## The density of states near the Fermi level of crystals of space group Pmmm that contain silicon and a search for a target value

The task is to find, among 13 crystals of space group Pmmm that contain silicon, a crystal whose density of states near the Fermi level is 0.418 states/eV per atom to within 0.010 states/eV per atom. I run r2SCAN calculations in the unnamed plane-wave code for one candidate after another.

The table shows the volume per atom of the candidates, taken from earlier calculations.

```
candidate   volume per atom (Å³)
HfTiSi2                   15.867
HfTa3Si4                  15.976
HfCoSi2                   13.750
ZrTiSi2                   16.192
NbCoSi2                   13.030
HfTaSi2                   16.424
HfWSiC                    14.370
HfVSi2                    15.067
Zr3NbSi4                  17.901
VCoSi2                    11.476
HfTi2NbSi4                15.555
NbV3Si4                   13.483
TaCoSi2                   12.986
```

Among crystals of space group Pmmm that contain silicon, a larger volume per atom mostly goes with a lower density of states near the Fermi level, as earlier results show. This tells me which candidate to try. The first candidate is NbV3Si4. Its density of states near the Fermi level comes out as 0.626 states/eV per atom. To bring the value down, I go to a crystal with a larger volume per atom: HfTaSi2 (16.424 Å³). It gives 0.460 states/eV per atom. A linear estimate based on the last two results points to a volume per atom of about 17.168 Å³. With 17.901 Å³, Zr3NbSi4 is the closest candidate left. It gives 0.413 states/eV per atom. This is the crystal I was looking for, so the search ends here.